Which of the crystals with the rock-salt structure that contain sulfur has the wanted longitudinal speed of sound

Here are 11 crystals with the rock-salt structure that contain sulfur. We want one whose longitudinal speed of sound comes to 4.92 km/s, within 0.07 km/s. Candidates are calculated one after another with SevenNet-l3i5 in SevenNet. The following table lists the known mean atomic mass of each candidate:

```
candidate	mean atomic mass (u)
SnS	75.4
PtS	113.6
YS	60.5
PbS	119.6
LuS	103.5
InS	73.4
MgS	28.2
SrS	59.8
MnS	43.5
ErS	99.7
LaS	85.5
```

Earlier results for crystals with the rock-salt structure that contain sulfur show a pattern. Those with a higher mean atomic mass mostly have a lower longitudinal speed of sound. That helps steer the search.

The first calculation is for InS. It yields 3.65 km/s. That is too low, so the next candidate should have a lower mean atomic mass. The choice is MnS, whose mean atomic mass is 43.5 u. It gives 4.91 km/s. This crystal is the one the search was looking for.